### Selection from crystals of space group P2/m by formation energy

From 9 crystals of space group P2/m, a crystal with a formation energy of -1.98 eV/atom, within 0.06 eV/atom, is to be found. Candidates are calculated singly with r2SCAN in VASP.

For each candidate, the volume per atom from previous calculations is shown in the table below.

| candidate | volume per atom (Å³) |
|---|---|
| HfMoTe2Se2 | 26.3 |
| IrMo3O8 | 11.2 |
| Ti2NbSi2Ge | 15.6 |
| YScIn2N4 | 12.9 |
| Sc3AlN4 | 10.7 |
| Zr2HfTiN4 | 11.3 |
| SrHf5 | 25.2 |
| TiTa2NbC4 | 11.0 |
| InCdS2Cl | 24.3 |

Among crystals of space group P2/m, a larger volume per atom has mostly been found together with a higher formation energy in earlier calculations, and the search is guided accordingly.

A formation energy of -0.75 eV/atom is obtained for InCdS2Cl, the first candidate.

Too high. A smaller volume per atom is chosen next, that of YScIn2N4 (12.9 Å³), which yields -1.01 eV/atom.

Since the value is too high, Sc3AlN4 is calculated next for its smaller volume per atom of 10.7 Å³. The result is -1.93 eV/atom.

With three runs made in total, this crystal is identified as the one sought.